## A target elastic constant C12 among crystals of four elements

The question is which of 11 crystals of four elements has an elastic constant C12 of 44.4 GPa, within 3.0 GPa. The elastic constant C12 is calculated one candidate at a time with WC in SIESTA.

The mean nearest-neighbour distance of each candidate is known from earlier calculations. The values are listed below.

```
candidate    structure  mean nearest-neighbour distance (Å)
Ga3CuP2Se2       P-4m2                                 2.38
Ba2ZrPbO6       P4/mmm                                 2.27
Zn3Cd2Se2S3        R3m                                 2.42
Cu2HgSiTe4       I-42m                                 2.60
Cs2AgBiBr6       Fm-3m                                 3.01
Cu2HgSiSe4       I-42m                                 2.39
Ga3CuP2Te2       P-4m2                                 2.46
Ba2CaB2O6         R-3m                                 1.73
LiAgSnSb2        P-4m2                                 2.81
BaCa2PbSe       P4/mmm                                 3.03
KNaHI             P4mm                                 2.63
```

Within crystals of four elements, the mean nearest-neighbour distances and elastic constants C12 from earlier results mostly move in opposite directions. A larger mean nearest-neighbour distance thus points to a lower elastic constant C12. This guides which candidate is tried next.

We start with Cu2HgSiSe4. The calculation gives 69.5 GPa.

Too high, so we move to a larger mean nearest-neighbour distance. The candidate is KNaHI, at 2.63 Å. The calculation yields 6.2 GPa.

From a linear estimate through the last two points, the target lies at a mean nearest-neighbour distance of about 2.49 Å. Ga3CuP2Te2, at 2.46 Å, comes closest and returns 30.1 GPa.

This is too low. A crystal with a smaller mean nearest-neighbour distance is next: Zn3Cd2Se2S3, with 2.42 Å. It gives 45.6 GPa.

This crystal meets the requirement. The search ends after four runs.